This search looks for the share of Mg replaced by Hf that gives MgB2 (P6/mmm) a volume per atom of 9.894 Å³ ± 0.020 Å³. The runs are made with PBE in Quantum ESPRESSO. The available settings are limited to 0, 33.3, 66.7 and 100 %.

A first calculation at 33.3 % yields 9.774 Å³. The result lies below the target. The direction is not yet known from a single run. A second run at 66.7 % gives 9.904 Å³. This lies within the tolerance. The search ends after two runs.